Thickness of a hydrogen-capped film with (110) faces and the ionisation energy of SiC (zinc blende): locating a target value

Find the thickness of a hydrogen-capped film with (110) faces for which the ionisation energy of SiC (zinc blende) equals 5.36 eV, within 0.01 eV. The calculations use r2SCAN and run in GPAW 26.7.0. The atomic positions and cells had already been relaxed with PBE. Calculations are available only at 6.2, 7.7, 9.3 and 10.8 Å.

First, a run at 9.3 Å. This gives 5.30 eV. The value is below the target. We do not yet know the direction. A second run at 7.7 Å gives 5.32 eV.

The value moved toward the target but did not reach it. So we continue to 6.2 Å. It gives 5.36 eV. That is within the tolerance, and no further run is needed.